## Which biaxial strain in its plane gives HfTeSe (single layer) the wanted film height

Runs with r2SCAN in GPAW 26.7.0 are used to locate the biaxial strain in its plane at which the film height of HfTeSe (single layer) equals 3.17 Å, within 0.01 Å. Runs can be set up at 0, +0.75, +1.5 and +3 %. Intermediate settings are not possible.

Starting at +0.75 %, the result is 3.25 Å. Above target. To find the direction, a second run at +1.5 %: 3.22 Å.

Straight-line estimate: +2.75 %. Next run at the nearest available setting, +3 %. Result 3.17 Å. That meets the target 3.17 Å within tolerance. Search stopped after three runs.